At which share of Si replaced by Al does the lattice parameter c of Si7Ge (Cm) come to 6.6884 Å? The tolerance is 0.0020 Å. Runs are done with PBEsol in the unnamed plane-wave code. Calculations can be done for 0, 1.59, 2.38 and 3.57 % and for no other settings.

The search starts at 1.59 %, which gives 6.6930 Å. Above target. With one point the trend is unknown, so 3.57 % is tried next. Result: 6.7041 Å. The last two points on a straight line give about 0.77 % for the target. The run goes to 0 %, the nearest option, and gives 6.6836 Å. The search ends without a match. Settings 0 % and 1.59 % bracket the target of 6.6884 Å. Neither is close enough. 1.59 % comes closest, with 6.6930 Å. Interpolating between the two gives about 0.81 %.